Formation energy as a selection criterion for crystals of two elements

Among 10 crystals of two elements, one is sought whose formation energy lies within 0.04 eV/atom of -1.95 eV/atom. The formation energy is obtained candidate by candidate from PBE+D4 calculations in the unnamed code. The volume per atom of each candidate is known from earlier calculations and is listed below.

| candidate | structure | volume per atom (Å³) |
|---|---|---|
| TiSi2 | Cmcm | 13.87 |
| CdSe | rock salt | 22.63 |
| TiCo | CsCl type | 12.99 |
| NiGe | Pnma | 13.36 |
| CoGe | C2/m | 12.95 |
| TaC | rock salt | 11.06 |
| BeI2 | Ibam | 33.23 |
| MgSe | zinc blende | 26.17 |
| KCl | zinc blende | 43.14 |
| PbSe | Cmcm | 28.06 |

Earlier results for crystals of two elements show that those with a larger volume per atom mostly have a lower formation energy. This guides the choice of candidate.

The first calculation, for MgSe, yields -1.26 eV/atom. With the result above the target, KCl follows, having a volume per atom of 43.14 Å³, which is larger. Its result is -1.96 eV/atom. With the target of -1.95 eV/atom met within the tolerance, the search ends here, after two runs, with this crystal.